Question: which of 13 crystals of space group Immm that contain selenium has a band gap of 0.365 eV, within 0.080 eV? The band gap is calculated with PBEsol in Quantum ESPRESSO 7.5, one candidate at a time. The table below gives the formation energy of every candidate. These values come from earlier calculations.

| candidate | formation energy (eV/atom) |
|---|---|
| NiAsSe | −0.0899 |
| Cd3Te2Se | −0.3124 |
| Mn2CrSe3 | −0.2617 |
| Hg2PbTeSe2 | −0.1878 |
| Mg5Cd2Se7 | −1.0207 |
| Pb5SeS4 | −0.5556 |
| Rb6TeSe2 | −1.0286 |
| Li2PdSe2 | −0.7667 |
| Mg5Se4S | −1.3007 |
| Hf2SeN2 | −1.7450 |
| ZnHg2TeSe2 | −0.1349 |
| Ca5Se4S | −2.0783 |
| Ba3Se2S | −2.0799 |

For crystals of space group Immm that contain selenium, earlier results indicate that the band gap is mostly smaller where the formation energy is higher. The search uses this to decide which candidate to try.

Run 1 is Ca5Se4S. Its band gap comes out as 1.884 eV.

This is too high. The next candidate is Li2PdSe2, whose formation energy is higher, at −0.7667 eV/atom. It gives 0.292 eV.

This is the one that was looked for, with the target of 0.365 eV met.